## Finding the share of Ga replaced by Al that gives GaN (zinc blende) a target lattice parameter a

At what share of Ga replaced by Al does the lattice parameter a of GaN (zinc blende) reach 4.3795 Å, to within 0.0060 Å? This is answered with a series of PBEsol calculations in the unnamed code. No intermediate settings are available, as runs are limited to 0, 25, 50, 75 and 100 %.

We start at 0 %, which gives 4.4981 Å.

The first run used a setting at the end of the available range, and its result was too high. Only settings on one side therefore remain, and the next to try is 50 %, which gives 4.4373 Å.

Drawing a straight line through the two most recent points suggests about 98 %. The closest setting that can be used is 100 %, yielding 4.3777 Å.

This meets the target of 4.3795 Å within the tolerance, which concludes the search.